This entry seeks a crystal with a maximum zone-centre phonon frequency without LO shift of 275.5 cm⁻¹, within 30.0 cm⁻¹, among 14 crystals that contain tin. Each candidate is calculated in turn with MACE-MPA-0+D3(BJ), using MACE 0.3.16. Each candidate's mean atomic mass, known beforehand, is given in the table below.

```
candidate          mean atomic mass (u)
Ca2SnPbO6 (Fm-3m)                 50.21
Mg2GeSnO6 (R3)                    33.59
ZrSn3S8 (P2/m)                    58.65
SnSeS (P2/m)                      76.58
HfSi2SnO8 (P2)                    40.11
Ca3SnO (Pm-3m)                    50.99
Al2SnPbO6 (Imm2)                  47.59
ZnSnO2 (Imma)                     54.02
SnCO4 (I-4)                       32.45
Sn5Se2S8 (P-3m1)                  67.20
Sn5Se2S8 (P3m1)                   67.20
GeSn2Se6 (P-31m)                  87.10
Si2SnCO8 (C2)                     26.24
Li8SnO6 (P6_3cm)                  18.01
```

In earlier results for crystals that contain tin, those with a higher mean atomic mass have mostly shown a lower maximum zone-centre phonon frequency without LO shift. The search makes use of this.

The search begins with GeSn2Se6, which gives 208.8 cm⁻¹. The result falls short of the target. The next candidate is therefore SnSeS, whose mean atomic mass is lower at 76.58 u, and it yields 291.3 cm⁻¹. The target is met by SnSeS, at 291.3 cm⁻¹, after two runs.